# Adjusting biaxial strain in the (010) plane to reach a target minimum direct gap for NaLi2Bi3S6 (C2/m)

We sought the biaxial strain in the (010) plane at which the minimum direct gap of NaLi2Bi3S6 (C2/m) reaches 2.029 eV, within 0.007 eV, using HSE06 calculations in VASP. The crystal structures had previously been relaxed with PBE. Runs are available at -1.5, 0, +1.5 and +3 % and at no other settings.

We began at 0 %, which yields 2.096 eV. Since the first value is above the target and its dependence on the setting is not yet known, a second run at −1.5 % was made. The result is 2.028 eV. As this falls within the tolerance, the search stops, having taken two runs in total. Interpolated between the calculated settings, the exact value 2.029 eV lies at approximately −1.48 %.